We want a crystal among 11 crystals that contain indium whose bulk modulus is 87 GPa to within 4 GPa. Each candidate is calculated separately with r2SCAN in the unnamed plane-wave code.

Earlier calculations give the formation energy of each candidate:

| candidate | formation energy (eV/atom) |
|---|---|
| GaIn2Sb2As (Imm2) | −0.2612 |
| NbInPb2O6 (Amm2) | −1.9966 |
| ScAlIn2N4 (P-42m) | −0.8637 |
| AlGaIn2S6 (P-6m2) | −0.8064 |
| Ca2In2O5 (Pmm2) | −2.3022 |
| AlIn3P3N (P3m1) | −0.2724 |
| GaInAs2 (P-4m2) | −0.4014 |
| Ga3InSbP3 (R3m) | −0.3433 |
| AlGaInP3 (P6_3mc) | −0.5079 |
| In4As3P (P-43m) | −0.3854 |
| Y2ScInN4 (R-3m) | −1.4872 |

The choice follows a trend from earlier results for crystals that contain indium: where the formation energy is higher, the bulk modulus is mostly lower.

The search starts with AlGaInP3, which yields 80 GPa. The last result is below the target, so AlGaIn2S6 follows, whose formation energy of −0.8064 eV/atom is lower. It yields 85 GPa. This is the crystal the search was looking for. It took two runs.